The task is to tune the biaxial strain in the (001) plane for PdPt (P4/mmm) until its density is 16.323 g/cm³, give or take 0.008 g/cm³. Each run is a MACE-MPA-0 calculation in MACE. The available settings are -1.5, -1, -0.5 and 0 %. No other values can be run.

The search begins at 0 %, where the value is 16.215 g/cm³. The current result is too low. We know that stretching a crystal usually lowers its density. So we move to −1 %. The result there is 16.318 g/cm³. This meets the target of 16.323 g/cm³. The search took two runs.